**Selecting from nitrogen-doped crystals by substitution energy**

This search asks which of 12 nitrogen-doped crystals reaches a substitution energy of −1.375 eV, within 0.300 eV. The substitution energy is computed for a single candidate at each step, with PBE in Quantum ESPRESSO. Earlier work has given us the change in volume per atom for all candidates, shown in the following table.

```
candidate  crystal structure                                                             defect  change in volume (%)
SiPbO3      cubic perovskite                                          N-doped, cell of 40 atoms                 0.005
TaC                rock salt                                          N-doped, cell of 32 atoms                −0.144
Y3C2I                  P-3m1                                          N-doped, cell of 24 atoms                −1.219
BaTiO3                  Amm2                                          N-doped, cell of 30 atoms                 1.343
Ta2O5                   Cmmm                                          N-doped, cell of 28 atoms                 0.569
TiNbC2                  R-3m                                          N-doped, cell of 28 atoms                −0.330
In4AsP3                   Pm                                          N-doped, cell of 32 atoms                −2.901
ZrCd2O4               spinel                                          N-doped, cell of 28 atoms                 0.313
Al2CS                    R3m  N-doped, −2% biaxial strain in the (0001) plane, cell of 28 atoms                −0.725
Zr3O                    R-3c                                          N-doped, cell of 32 atoms                 0.116
AlP              zinc blende                                          N-doped, cell of 32 atoms                −4.056
TaVC                    P3m1                                          N-doped, cell of 27 atoms                −0.428
```

Earlier results for nitrogen-doped crystals show that those with a larger change in volume per atom mostly have a higher substitution energy. We use this to guide the choice.

The first candidate is N-doped BaTiO3, with a substitution energy of 5.013 eV. We need to come down, so we try a smaller change in volume per atom: N-doped Y3C2I at −1.219 %, which gives −2.476 eV. Linear estimate from the last two results: a change in volume per atom of about −0.842 %. The nearest remaining candidate is N-doped Al2CS, with −0.725 %, and it gives −1.710 eV. Drawing a straight line through the two latest results suggests a change in volume per atom of about −0.509 %. The closest remaining candidate is N-doped TaVC (−0.428 %), which gives −1.137 eV. With this result within the tolerance, we have found our crystal after four runs in total.